Calculations with the unnamed code at the r2SCAN level were carried out candidate by candidate to find which of 13 films with (100) faces has a minimum direct gap of 0.831 eV within 0.200 eV.

The mean nearest-neighbour distance of each candidate is known from earlier calculations and is listed in the following table.

| candidate | crystal structure | film | mean nearest-neighbour distance (Å) |
|---|---|---|---|
| ThHfSi2O8(100) | I-4m2 | 6.9 Å | 1.7261 |
| CdHgS2(100) | Pna2_1 | 14.3 Å | 2.4988 |
| GeSn4Te5(100) | I4 | 9.8 Å | 2.8831 |
| Al2CuAgTe4(100) | I-42m | 12.1 Å | 2.5713 |
| Ag2SiSe3(100) | Cmc2_1 | 18.0 Å | 2.3760 |
| LaTaO4(100) | I-4m2 | 10.0 Å | 2.0055 |
| CeO2(100) | I4_1/amd | 8.5 Å | 2.1486 |
| LaClO(100) | P4/nmm | 8.3 Å | 2.5480 |
| Sr2TaGaO6(100) | I4/m | 11.1 Å | 2.0314 |
| InAg2BS4(100) | I-4 | 13.9 Å | 2.1365 |
| AlGaTeO6(100) | P-42_1m | 9.1 Å | 1.8745 |
| CdHg2Se2S(100) | Cmc2_1 | 6.4 Å | 2.5682 |
| Mg2SnO4(100) | Pbam | 13.0 Å | 1.9945 |

Since earlier results for films with (100) faces show that a larger mean nearest-neighbour distance mostly goes with a smaller minimum direct gap, the candidates are chosen with this in mind. The search starts with CdHgS2(100), which yields a minimum direct gap of 1.158 eV. As the result is too high, Al2CuAgTe4(100) was taken next because of its larger mean nearest-neighbour distance, 2.5713 Å, and it gives 1.000 eV. Since this lies within the tolerance, this crystal is the one that was looked for, and two runs were needed in all.